Among 15 crystals of space group P-3m1 that contain hydrogen, one with a lattice parameter c of 9.478 Å, within 0.100 Å, was sought. Candidates were calculated one after another with PBE, using VASP.

Below, the already known mean atomic mass is listed for every candidate.

| candidate | mean atomic mass (u) |
|---|---|
| SrMg2FeH8 | 16.68 |
| Ca2PbH6 | 32.60 |
| Ca2HN | 23.79 |
| CeCuSiH | 58.19 |
| Ba2NaLiPd2H6 | 43.62 |
| Sr2H3I | 50.86 |
| Sc2GaH9 | 14.06 |
| CeCuGeH | 69.33 |
| Al2GaH9 | 11.06 |
| BaCaRe2H18 | 25.82 |
| GaIn2H9 | 25.70 |
| SrMg2SnH8 | 21.92 |
| CeCuSnH | 80.85 |
| Na3AsP2H18 | 9.33 |
| SrCaMg2H8 | 15.36 |

Earlier results for crystals of space group P-3m1 that contain hydrogen showed that those with a higher mean atomic mass mostly had a larger lattice parameter c, and this guided the choice of candidates.

The first candidate was BaCaRe2H18, whose lattice parameter c came out as 9.298 Å.

The result was too low, so a crystal with a higher mean atomic mass was taken next: Ca2PbH6, whose mean atomic mass is 32.60 u. It gave 9.541 Å.

This was the crystal sought, and the search ended after two runs.